The aim is to find, among 9 crystals with the rock-salt structure that contain oxygen, a crystal whose Young's modulus is 113.0 GPa to within 8.0 GPa. Candidates are calculated one after another using r2SCAN in VASP. For each candidate, the volume per atom has already been calculated. These values are as follows.

```
candidate  volume per atom (Å³)
BeO                         6.0
NiO                         9.2
CuO                         9.2
YO                         13.8
MgO                         9.2
SrO                        17.3
CaO                        13.9
PbO                        17.8
LaO                        17.0
```

For crystals with the rock-salt structure that contain oxygen, previous results indicate that the Young's modulus is mostly lower where the volume per atom is larger. The choice of candidates is guided accordingly.

For the first candidate, NiO, the Young's modulus comes out as 257.8 GPa. The result is too high, so a crystal with a larger volume per atom is taken next: SrO, with a volume per atom of 17.3 Å³. It gives 148.8 GPa. The last value being too high, PbO follows, with a larger volume per atom of 17.8 Å³. It returns 107.2 GPa. With this result inside the tolerance, the crystal is identified and the search stops.